Calculations with PBEsol in VASP 6.6.1 were used to determine the biaxial strain in the (0001) plane for which GaInSbN (R3m) reaches a mean nearest-neighbour distance of 2.1969 Å, within 0.0008 Å. The available runs are restricted to 0, +0.8, +1.6 and +2.4 %, and intermediate settings were not computed.

The search began at 0 %, where the value is 2.1814 Å.

Given that stretching a crystal usually moves its atoms apart, a value that is too low points toward +0.8 %, and the run there gave 2.1866 Å.

A straight line through the last two runs reaches the target at about +2.38 %. The nearest available setting is +2.4 %, which gives 2.1974 Å.

With this the target of 2.1969 Å is met within the tolerance, and the search is complete.